The question here is at which strain along [001] under uniaxial stress the density of NbW6 (Fmmm) reaches 16.699 g/cm³, within 0.007 g/cm³, and calculations with GFN1-xTB in tblite are used to answer it. Only the settings -1, -0.5, 0, +0.5 and +1 % are open to calculation, which means that the value in question has to be located within this fixed set.

A first calculation at -0.5 % yields 16.800 g/cm³.

It is known that stretching a crystal usually lowers its density. With the current value too high, this fixes the side on which the search must continue, and the run with 0 % returned 16.769 g/cm³.

On a linear estimate based on the last two runs the target lies at roughly +1.13 %. Of the settings available, +1 % comes closest, and there the result is 16.700 g/cm³.

That is close enough to 16.699 g/cm³, so no further run is needed.